### A target Young's modulus among crystals that contain germanium

Search among 10 crystals that contain germanium for a Young's modulus of 115.83 GPa, within 5.00 GPa. Each candidate is calculated separately with LDA, using CP2K.

For each candidate, the volume per atom is already available from previous calculations:

```
candidate     structure  volume per atom (Å³)
GeSn        zinc blende                  27.3
Ge5C3             P-43m                  13.7
ZnGeSb2           I-42d                  27.3
La2GeBr2           R-3m                  31.6
SiGe2Sn           P-4m2                  23.7
Si5Ge              P3m1                  19.9
CoNiGe4            R-3m                  14.4
Ge2TeSe          P4/mmm                  23.3
Ge7C               P3m1                  19.2
GaInGe2Te6         P312                  29.5
```

For crystals that contain germanium, earlier results indicate that the Young's modulus is mostly lower where the volume per atom is larger. The choice of candidates follows this trend.

1. For Ge5C3, the first candidate, the calculated Young's modulus is 271.00 GPa.
2. The value is above the target. The next candidate, GeSn, has a larger volume per atom of 27.3 Å³ and yields 90.89 GPa.
3. Linear estimate: volume per atom about 25.4 Å³. Nearest remaining candidate: SiGe2Sn, 23.7 Å³. Result: 115.77 GPa.

This is the crystal that was looked for. The search took three runs.